Log: mean nearest-neighbour distance of YAlO3 (R-3c) as a function of biaxial strain in the (0001) plane

Question for this entry: at which biaxial strain in the (0001) plane does the mean nearest-neighbour distance of YAlO3 (R-3c) come to 1.9952 Å (within 0.0009 Å)? I answer it with PW91 runs in Quantum ESPRESSO. The settings open to me are 0, +0.5, +1 and +1.5 %, and nothing else.

Starting at 0 %, I get 1.9758 Å. The current value is too low, and stretching a crystal usually moves its atoms apart. That points me to +1 %, which came out at 1.9884 Å. The last two runs, joined by a straight line, point to about +1.54 %. The closest I can take is +1.5 %, which gives 1.9948 Å. That matches 1.9952 Å within tolerance. Done.